The aim was to find the thickness of a film with (110) faces at which the minimum direct gap of CsRbPtCl6 (F-43m) reached 3.71 eV, within 0.02 eV. Calculations with HSE06@PBE in GPAW were used to answer this. Before these calculations, the structures had been relaxed with PBE. The set of settings at which runs could be made was restricted to 3.7, 7.4, 11 and 14.7 Å.

Starting at 11 Å, the calculated value was 3.32 eV. The value was below the target. Since one run gave no direction, a second run followed at 3.7 Å, giving 3.72 eV. This was within the tolerance of the target, and the search ended after two runs.